# Finding the strain along [0001] under uniaxial stress at which TaMo2C3 (P-6m2) reaches a target volume per atom

For TaMo2C3 (P-6m2), we look for the strain along [0001] under uniaxial stress that gives a volume per atom of 10.828 Å³ within 0.009 Å³. Each run is a calculation with PET-OMat-S in UPET. Calculations can be carried out only at the following settings: -1.6, -0.8, 0, +0.8 and +1.6 %.

Starting at +1.6 %, the value comes out as 10.873 Å³. Because the current value is too high and stretching a crystal usually gives it more volume, the setting is moved accordingly. The run at +0.8 % gives 10.827 Å³. With this value the target of 10.828 Å³ is met within the tolerance, and the search is finished.